At which strain along [0001] under uniaxial stress does the density of Al2Ga (CdI2 type) come to 3.93 g/cm³, to within 0.01 g/cm³? This question is addressed through PBE calculations carried out in GPAW. Only the settings -1.5, 0, +1.5 and +3 % are open to calculation in the present work.

The initial run was made at 0 % and produced 3.98 g/cm³.

It is established that stretching a crystal usually lowers its density. Given that the value so far is too high, the next setting to examine is +1.5 %, and its result is 3.94 g/cm³.

This value agrees with the target of 3.93 g/cm³ within the tolerance, and the search ends here.